For LaIn2BiO6 (P-3m1), we seek the biaxial strain in the (0001) plane at which the effective electron mass comes to 0.525 mₑ within 0.004 mₑ, using PBEsol calculations in VASP. Calculations are available only at -2.4, -1.6, -0.8 and 0 %, so the answer must be chosen from these settings.

The first run, at 0 %, gives 0.580 mₑ. A value above the target at the extreme first setting leaves only the settings on one side. Of these, -0.8 % comes next and yields 0.553 mₑ.

A straight line through the two latest results gives about -1.63 % for the target. The nearest available setting, -1.6 %, yields 0.523 mₑ. With this result inside the tolerance, the search stops.

The table that follows gives each run in turn, from first to last.

| strain (%) | electron mass (mₑ) |
|---|---|
| 0 | 0.580 |
| -0.8 | 0.553 |
| -1.6 | 0.523 |